## Picking one of the films with (001) faces by its ionisation energy

Which of 9 films with (001) faces has an ionisation energy of 4.447 eV, within 0.100 eV? The ionisation energy is calculated with r2SCAN+D3(BJ) in VASP, one candidate at a time. Structural relaxation was done first, with PBEsol, and the calculations here were run on the resulting structures.

Earlier calculations give the following values of band gap for the candidates.

| candidate | crystal structure | film | band gap (eV) |
|---|---|---|---|
| Ba2SnO4(001) | I4/mmm | 19.9 Å | 3.08 |
| SiO2(001) | P4_12_12 | 7.0 Å | 4.08 |
| MgZnO2(001) | – | 12 Å, Zn at the surface | 1.71 |
| RbCl(001) | rock salt | 13.1 Å | 5.56 |
| SiGeSn(001) | C2/m | 16.0 Å, H-capped | 0.80 |
| CaMgSi(001) | Pnma | 16.5 Å | 0.24 |
| BaSeS3(001) | P2_1/m | 20.4 Å | 1.29 |
| ZnBi(001) | Pbca | 8.3 Å | 0.25 |
| Mg2ZnCdO4(001) | – | 12 Å, Cd at the surface | 0.76 |

Among films with (001) faces, a larger band gap has mostly gone with a higher ionisation energy in earlier results. The search uses this to pick candidates.

The search begins with RbCl(001), whose ionisation energy is 6.341 eV. Since the value lies above the target, we take SiO2(001), whose band gap is smaller at 4.08 eV. Its result is 8.425 eV. The calculation for SiO2(001) moved away from the target. The band gap does not decide everything, and the search continues from here. Since the value lies above the target, we take ZnBi(001), whose band gap is smaller at 0.25 eV. Its result is 4.208 eV. Too low, so a larger band gap is wanted next. Mg2ZnCdO4(001), with 0.76 eV, gives 4.412 eV. So this crystal meets the target 4.447 eV, and no further candidates need to be checked.